We determine at what biaxial strain in the (100) plane the mean nearest-neighbour distance of SrZrAl6O12 (C2) comes to 1.8045 Å within a tolerance of 0.0005 Å. The calculations are carried out with PBE in GPAW 26.7.0. Within the present set of calculations, the setting can take only the values -3, -2, -1 and 0 %, and values in between are not accessible.

A first calculation at 0 % gives a value of 1.8145 Å.

As the current result is too high and stretching a crystal usually moves its atoms apart, the search continues on the side this indicates, with −1 %. That run gives 1.8108 Å.

A straight line through the last two runs reaches the target at about −2.7 %. The nearest available setting is −3 %, and there the calculation gives 1.8045 Å.

Since this falls inside the tolerance, the search ends, after three runs in total.